The aim here is to find at which volume per atom the pressure of Pd (fcc) comes to −0.6 GPa, within 0.3 GPa. I answer this with r2SCAN+rVV10 calculations in the unnamed code. Calculations can be carried out only at the following settings: 14.16, 14.455, 14.727 and 14.75 Å³.

I began at 14.455 Å³ and obtained 3.5 GPa. The value obtained so far was too high. Since a smaller volume means a higher pressure, I chose 14.727 Å³ as the next setting, which gave 0.0 GPa.

The last two runs, joined by a straight line, point to about 14.774 Å³. At 14.75 Å³, the closest available setting, I obtained −0.7 GPa. This is close enough to −0.6 GPa to fall within the tolerance, so no further runs were needed.